### On the strain along [100] under uniaxial stress required for a chosen mean nearest-neighbour distance in ZrTi2MoSi4 (Pm)

At which strain along [100] under uniaxial stress does the mean nearest-neighbour distance of ZrTi2MoSi4 (Pm) come to 2.4714 Å, within 0.0005 Å? This question is addressed by LDA calculations performed with CP2K. The settings considered here are limited to 0, +1.2, +2.4 and +3.6 %.

An initial run at 0 % yields 2.4674 Å. The present value is too low. Because stretching a crystal usually moves its atoms apart, the appropriate next setting is +2.4 %, and this yields 2.4755 Å. A linear estimate based on the last two runs places the target near +1.2 %. The closest setting available is +1.2 %, which yields 2.4717 Å. Agreement with 2.4714 Å is thus achieved within the tolerance, concluding the search after three runs.